This exercise finds the strain along [100] under uniaxial stress giving Sr2HfTiO6 (Amm2) a mean nearest-neighbour distance of 2.095 Å, within 0.001 Å. All runs are MACE-MPA-0 calculations in MACE. Only the settings -2.4, -1.2, 0, +1.2 and +2.4 % are available for runs.

At 0 %, the first calculation yields 2.085 Å. So far the result is too low. We know that stretching a crystal usually moves its atoms apart. This points to +1.2 % as the next setting, which gives 2.091 Å. The last two runs define a line that meets the target near +2.0 %. Running at +2.4 %, the nearest setting, gives 2.095 Å. The run at +2.4 % gives 2.095 Å and meets the target. In total the search needed three runs.